Target: a phonon-limited resistivity at 300 K of 70.3 μΩ cm for ZrZn2 (cubic Laves), with a tolerance of 0.2 μΩ cm. We vary the strain along [001] under uniaxial stress and calculate each case with PBEsol in the unnamed plane-wave code. The settings we can actually compute are -3, -2, -1 and 0 %, and no others.

At 0 % the result is 67.5 μΩ cm.

The first run used a setting at the end of the range. Its result was too low. Only settings on one side remain. The next run uses −2 %. It gives 70.2 μΩ cm.

This is close enough to 70.3 μΩ cm, within the tolerance. The search ends after two runs.